Selecting among crystals of space group P3m1 that contain nitrogen by minimum direct gap

Calculations with rSCAN in GPAW 26.7.0 are run on one candidate at a time to find which of 11 crystals of space group P3m1 that contain nitrogen has a minimum direct gap of 1.461 eV, within 0.090 eV. The geometries come from an earlier relaxation with PBE and were kept as they were for the present calculations. For every candidate, the mean atomic mass is known in advance and is listed in the following table.

| candidate | mean atomic mass (u) |
|---|---|
| ScGa2InN4 | 44 |
| ScGaN2 | 36 |
| YGaN2 | 47 |
| Sc3AlGa2N6 | 32 |
| Al2GaN3 | 28 |
| InBN2 | 38 |
| AlGaBN3 | 25 |
| Al4InBN6 | 26 |
| Al3Ga2BN6 | 26 |
| ScAlN2 | 25 |
| ScBN2 | 21 |

For crystals of space group P3m1 that contain nitrogen, earlier results show that the mean atomic mass and the minimum direct gap mostly move in opposite directions, with a higher mean atomic mass usually meaning a smaller minimum direct gap. This pattern guided which candidates were tried.

1. For ScBN2, the first crystal tried, the result is 2.432 eV.
2. That result is too high, so the next candidate is a crystal with a higher mean atomic mass: Al2GaN3, whose mean atomic mass is 28 u. It gives 3.408 eV.
3. Contrary to the rule of thumb, Al2GaN3 took the value further from the target. The mean atomic mass evidently does not decide the outcome by itself, and the search goes on. Since the value lies above the target, the search moves to a higher mean atomic mass and takes ScGa2InN4 (44 u), which yields 1.410 eV.

With this the search ended, since this crystal meets the target of 1.461 eV, after three runs in total.